To find out at which share of As replaced by P the mean nearest-neighbour distance of AlBAsN (P-6m2) equals 1.850 Å to within 0.003 Å, a series of PBE+D3(BJ) calculations was run in Quantum ESPRESSO 7.5. Only the settings 0, 25, 50, 75 and 100 % were available for the runs.

The search begins at 0 %, where the result is 1.880 Å. Run one used an end setting and came out too high. That leaves settings on one side only. Next is 50 %, which gives 1.837 Å. A straight line through the last two runs reaches the target at about 35 %, so the next run was made at the nearest available setting, 25 %, which gives 1.852 Å. This value is sufficiently close to the target, and so no further runs were needed.